This search examines 12 crystals that contain carbon for a maximum zone-centre phonon frequency without LO shift of 397.3 cm⁻¹, with a tolerance of 20.0 cm⁻¹. Each candidate is calculated individually with PBE, using SIESTA.

The candidates and their volume per atom, as known from earlier calculations, are given in the table below.

| candidate | structure | volume per atom (Å³) |
|---|---|---|
| Al2CS | R3m | 15.89 |
| Ti5MoC6 | C2/m | 10.20 |
| SiC7 | P-43m | 7.03 |
| ZrTaC2 | R-3m | 12.06 |
| ZrNbCN | P4/mmm | 11.86 |
| GePb2C | P-4m2 | 26.84 |
| Ba2Ag2SeC | P-6m2 | 25.62 |
| TiSiC2 | R3m | 11.97 |
| Ti2CN | P-3m1 | 10.02 |
| Zr2CN | P-3m1 | 12.69 |
| WMoCO | P3m1 | 12.33 |
| Mg4GeC | P4/mmm | 18.15 |

For crystals that contain carbon, earlier results indicate that the maximum zone-centre phonon frequency without LO shift is mostly lower where the volume per atom is larger. This trend is used to choose the next candidate.

The first calculation, for WMoCO, gives 789.0 cm⁻¹. The value is above the target. A larger volume per atom is therefore sought, and Mg4GeC (18.15 Å³) is calculated next, giving 391.6 cm⁻¹. This result matches the target within the tolerance, so the crystal is the one being looked for. The search required two runs.